# Matching a prescribed volume per atom within a set of crystals of four elements

The question here is which of 12 crystals of four elements has a volume per atom of 31.57 Å³, within 0.70 Å³. The volume per atom is calculated for one candidate at a time with PET-OMat-S in UPET. The following table gives the known mean atomic mass of every candidate.

| candidate | structure | mean atomic mass (u) |
|---|---|---|
| ZrTiPdSi3 | Amm2 | 55 |
| Mn3Cd2Ni3C2 | P4mm | 59 |
| HfTi2MoSi4 | Pmm2 | 60 |
| NaLiTi4O8 | F-43m | 25 |
| Al3In3Sb4P2 | Cm | 81 |
| Co2PtRuSi4 | Pm | 66 |
| BaHfIr6Si4 | P6/mmm | 132 |
| YAl4GaN6 | Cm | 29 |
| AlIn2Sb2As | I-4m2 | 96 |
| FePdSiGe | P2_1 | 66 |
| Zn6Te2Se3S | P3m1 | 76 |
| Tl2CuPb2O6 | I4/mmm | 89 |

For crystals of four elements, earlier results indicate that a higher mean atomic mass usually comes with a larger volume per atom. The search uses this as a guide.

1. A first calculation for Zn6Te2Se3S yields 24.98 Å³.
2. With the value too low, AlIn2Sb2As follows, having a higher mean atomic mass of 96 u. It gives 32.03 Å³.

With this result inside the tolerance, the search among crystals ends after two runs.